To find the biaxial strain in the (001) plane at which YNi2B2C (I4/mmm) had a basal-plane phonon-limited resistivity at 300 K of 30.1 μΩ cm, within 0.3 μΩ cm, a series of PBEsol calculations was run in the unnamed code. Runs were possible at -3, -2, -1 and 0 % and at no intermediate or further settings.

Starting at -2 %, the first result was 31.7 μΩ cm.

Too high a value had been obtained, and with only one run the direction was unclear. At -1 %, the second run gave 30.0 μΩ cm. The search was therefore finished, having reached 30.1 μΩ cm within the tolerance.